The target is a band gap of 2.196 eV ± 0.200 eV. Among 14 crystals of three elements, candidates are calculated one by one using PBE (ABINIT 10.8.3). Input structures were relaxed with LDA in a separate step.

Prior values of mean atomic mass for every candidate are given in the table below.

```json
[
  {"candidate": "Cs2TeCl6", "structure": "Fm-3m", "mean atomic mass (u)": 67.3},
  {"candidate": "KHF2", "structure": "I4/mcm", "mean atomic mass (u)": 19.5},
  {"candidate": "In2AsP", "structure": "P3m1", "mean atomic mass (u)": 83.9},
  {"candidate": "GaAlSb2", "structure": "P3m1", "mean atomic mass (u)": 85.1},
  {"candidate": "HfSi7C8", "structure": "P3m1", "mean atomic mass (u)": 29.4},
  {"candidate": "Si3Ge3N8", "structure": "C2", "mean atomic mass (u)": 29.6},
  {"candidate": "TaWN2", "structure": "P3m1", "mean atomic mass (u)": 98.2},
  {"candidate": "SnPbBi2", "structure": "P-6m2", "mean atomic mass (u)": 186.0},
  {"candidate": "K2TeCl6", "structure": "Fm-3m", "mean atomic mass (u)": 46.5},
  {"candidate": "Zn2CuO3", "structure": "P3m1", "mean atomic mass (u)": 40.4},
  {"candidate": "Na3ICl2", "structure": "P-6m2", "mean atomic mass (u)": 44.5},
  {"candidate": "Al5GaN6", "structure": "R3", "mean atomic mass (u)": 24.1},
  {"candidate": "Rb2TeCl6", "structure": "Fm-3m", "mean atomic mass (u)": 56.8},
  {"candidate": "TiTaSi4", "structure": "Pmma", "mean atomic mass (u)": 56.9}
]
```

Among crystals of three elements, previous calculations indicate that those with a higher mean atomic mass mostly have a smaller band gap, which is used to select the next candidate.

For KHF2, the first candidate, the calculated band gap is 7.677 eV. The next candidate, TaWN2, has a higher mean atomic mass of 98.2 u, chosen because the last result was too high. Its result is 0.000 eV. The last two points, taken as linear, give a mean atomic mass of about 75.7 u for the target. The nearest remaining candidate, In2AsP with 83.9 u, gives 0.265 eV. The result is too low. Next is a crystal with a lower mean atomic mass: Na3ICl2, with 44.5 u. It gives 2.641 eV. A straight line through the last two results places the target at a mean atomic mass of about 51.9 u. The closest remaining candidate is Rb2TeCl6 (56.8 u), which gives 2.318 eV. As this result lies within tolerance of the target value, this crystal is the one sought.